# Selecting among crystals that contain zirconium by volume per atom

Calculations with r2SCAN+rVV10 in VASP are used to find, among 13 crystals that contain zirconium, one whose volume per atom is 21.93 Å³ within 0.40 Å³. Candidates are taken one at a time. Each candidate is listed below together with its mean atomic mass, which is already known.

| candidate | structure | mean atomic mass (u) |
|---|---|---|
| ZrSiC2 | R3m | 35.83 |
| ZrCu | CsCl type | 77.39 |
| MgZrO3 | P4mm | 32.71 |
| ZrHf3O8 | P-4m2 | 62.89 |
| ZrWSe2S2 | P3m1 | 82.85 |
| ZrGeO4 | I-4m2 | 37.98 |
| ZrSeS | P3m1 | 67.42 |
| ZrTaSi2 | P4/mmm | 82.09 |
| SrZr2PbO6 | P4/mmm | 57.33 |
| ZrTi2Si2Ge | Cmmm | 52.63 |
| ZrMoS4 | P-6m2 | 52.57 |
| ZrNbMo4S12 | Cm | 52.93 |
| ZrSiTe | P4/nmm | 82.30 |

The choice is guided by earlier results for crystals that contain zirconium: within that group, those with a higher mean atomic mass mostly show a larger volume per atom. Beginning with ZrTi2Si2Ge, the result is 16.11 Å³. This is too low, so the next candidate has a higher mean atomic mass: ZrCu, with 77.39 u. It gives 17.07 Å³. Too low, so the search moves to a higher mean atomic mass. ZrWSe2S2, at 82.85 u, yields 21.89 Å³. This crystal matches the target within the tolerance and is the one sought.